The formation energy across crystals that contain iridium: a search for one value

Using LDA in SIESTA, we calculate the formation energy of 10 crystals that contain iridium one at a time until one reaches -0.679 eV/atom, within 0.060 eV/atom. We already know the mean atomic mass of every candidate, as the table shows.

```
candidate,structure,mean atomic mass (u)
PdIr3,Cu3Au type,171
NbVIr2O8,Pmmm,55
Ni2Ir2SiGe3,Pm,93
MnIrS4,P2_1/c,63
Co3IrSi4,Pm,60
Pd2PtIrSi4,Pm,89
IrWO5,Amm2,65
TaIr5,C2/m,190
GaIrO4,I4_1md,54
IrRuSe4,P2_1/c,102
```

Earlier results for crystals that contain iridium show that those with a higher mean atomic mass mostly have a higher formation energy. We use this to guide the choice.

We start with MnIrS4, whose formation energy comes out at -0.876 eV/atom. Too low. A higher mean atomic mass should help, so we try IrWO5 (65 u) and get -1.775 eV/atom. The result for IrWO5 moves away from the target, against the rule of thumb, so the mean atomic mass does not decide everything. Since the value lies below the target, we move to a higher mean atomic mass and take PdIr3, at 171 u. It yields 0.181 eV/atom. That is too high, so we turn to a crystal with a lower mean atomic mass: IrRuSe4, with 102 u. It gives -0.339 eV/atom. We need a lower value, so we choose Pd2PtIrSi4, with a lower mean atomic mass of 89 u. Its result is -0.714 eV/atom. This is the crystal we are looking for, so the search stops here.